**Finding the pressure that gives Mg2ZnC3N6 (C2/m) a chosen density**

We look for the pressure that gives Mg2ZnC3N6 (C2/m) a density of 3.37 g/cm³, to within 0.05 g/cm³. Each run is a PBEsol calculation in the unnamed plane-wave code. The choice of settings is fixed. Calculations can be done at 0, 4, 8 and 16 GPa, and at no other values.

Run one is at 4 GPa. It yields 3.13 g/cm³. Our value is too low. Because pressure raises the density, the search moves toward 8 GPa. That run gives 3.29 g/cm³. The change helped, but the target is not reached yet. Next is 16 GPa, further along. It gives 3.52 g/cm³. The search ends without a match. Settings 8 GPa and 16 GPa are neighbours, and 3.37 g/cm³ falls between their results. Both miss the tolerance. Of the two, 8 GPa comes closest at 3.29 g/cm³. Linear interpolation puts the target near 10.8 GPa.